Which of 14 crystals of space group C2/m reaches a density of 5.8 g/cm³? A deviation of up to 0.2 g/cm³ is accepted. The candidates are calculated one after the other, using PET-OMat-S in UPET.

Known mean atomic masses of the candidates:

```
candidate	mean atomic mass (u)
Nb5C2N3	53
AlIn2Cu3O6	45
Sc2Si2O7	23
YGaInN3	53
ZrNb2Ga9	75
MgMnS2	36
Si3C2	22
Li3Al2NiO6	19
ZnFeB8	21
RbCr5S8	43
LaYSc8Ga2N12	37
ZnSiO3	28
Pb4Te2SeS	149
CoGe	66
```

Guide for the search: earlier results for crystals of space group C2/m. In these, the density is mostly higher where the mean atomic mass is higher.

The search starts with ZnFeB8. The calculated density is 4.2 g/cm³.

Since the value is too low, Nb5C2N3 follows. Its mean atomic mass of 53 u is higher. The calculation gives 7.8 g/cm³.

Linear estimate: mean atomic mass of about 35 u. Nearest remaining candidate: MgMnS2, at 36 u. Result: 3.3 g/cm³.

The last two results define a straight line. It reaches the target near a mean atomic mass of 45 u. AlIn2Cu3O6 is the nearest candidate left, at 45 u. It gives 5.9 g/cm³.

This crystal is the one sought. The search ends after four runs.